Finding the pressure that gives AlPd (CsCl type) a chosen mean nearest-neighbour distance

For AlPd (CsCl type) I look for the pressure at which the mean nearest-neighbour distance comes to 2.6006 Å, within 0.0040 Å, using r2SCAN calculations in GPAW. Runs are possible at 0, 5, 10 and 20 GPa, and at no other settings.

I begin at 20 GPa, which gives 2.5650 Å. I have a value that is too low. Because pressure usually brings the atoms closer together, the next setting to try is 5 GPa, and it yields 2.6225 Å.

If the value changed linearly, the target would be reached at about 10.7 GPa. The closest available setting is 10 GPa. It gives 2.6013 Å. This is close enough to the target of 2.6006 Å, and the search ends after three runs.

The next table gathers the runs described so far, listed in the order I ran them.

```
pressure (GPa)  mean nearest-neighbour distance (Å)
20                                           2.5650
5                                            2.6225
10                                           2.6013
```